How the pressure can be chosen to give ZnPbTeS (P4/mmm) a required Fermi velocity

Here the aim is to adjust the pressure until the Fermi velocity of ZnPbTeS (P4/mmm) comes within 0.010 ×10⁵ m/s of 5.341 ×10⁵ m/s. Each run is a calculation with optB88-vdW in CP2K 2026.2. It should be kept in mind that runs are possible at 0, 0.5, 1 and 1.5 GPa and at no other settings.

A first calculation is made at 0 GPa. The result is 5.145 ×10⁵ m/s. With the first run at an end of the range and its result too low, the remaining candidates lie on one side. 0.5 GPa is run next and gives 5.242 ×10⁵ m/s. A straight line through the last two results reaches the target at about 1.01 GPa. The nearest available setting is 1 GPa, which gives 5.335 ×10⁵ m/s. This is within the tolerance of the target, so the search ends here after three runs.